A value of the strain along [1-100] under uniaxial stress is looked for at which the mean nearest-neighbour distance of GaInN2 (P3m1) lies within 0.0009 Å of 2.0003 Å. The calculations are done in VASP with PBE. Runs are restricted to a fixed set of settings, namely -4.5, -3, -1.5 and 0 %.

The search is started at 0 %, where 2.0174 Å is obtained. A value that is too high has been obtained. As stretching a crystal usually moves its atoms apart, the next run is made at −1.5 %. This run yields 2.0111 Å.

By a linear estimate through the last two points, about −4.1 % would be needed. The run is therefore made at −4.5 %, the nearest available setting, and gives 2.0002 Å. The difference from the target, 2.0003 Å, is now within the tolerance, so the search can be ended.